Our task is to find the shear strain between [0001] and [11-20] that brings the mean nearest-neighbour distance of MgZn4O5 (R-3m) to 2.1463 Å, within 0.0010 Å. Each trial is a calculation with PBE, run in VASP. The available settings are limited to 0, +1.12, +2.25 and +3.38 %. Other settings cannot be computed.

Our first run is at +2.25 %. It yields 2.1370 Å. That is too low. One run does not show which way to go, so a second run follows at 0 %. It gives 2.1543 Å. Following the straight line through the last two runs leads to about +1.0 %. So the next run is at +1.12 %, which yields 2.1458 Å. We are now within the tolerance, and the search is complete.